### Which biaxial strain in the (0001) plane yields the wanted in-plane stress for GePbB2O6 (R-3)

At what biaxial strain in the (0001) plane does GePbB2O6 (R-3) have an in-plane stress of -6.082 GPa, within 0.800 GPa? PBE runs in CP2K are used to find out. The available settings are -3, -1.5, +1.5 and +3 %, and nothing in between can be run.

The first run, at +1.5 %, gives 3.757 GPa.

The value so far is too high. Since more stretching needs more tensile stress, the next setting is -1.5 %. It gives -3.803 GPa.

By a linear estimate, the target lies near -2.4 %. The next run uses the nearest setting, -3 %, and returns -7.629 GPa.

The search ends without a match. Between the neighbouring settings -3 % and -1.5 % the target of -6.082 GPa is crossed, yet both results miss the tolerance. -3 % comes closest, at -7.629 GPa. Linear interpolation puts the target near -2.4 %.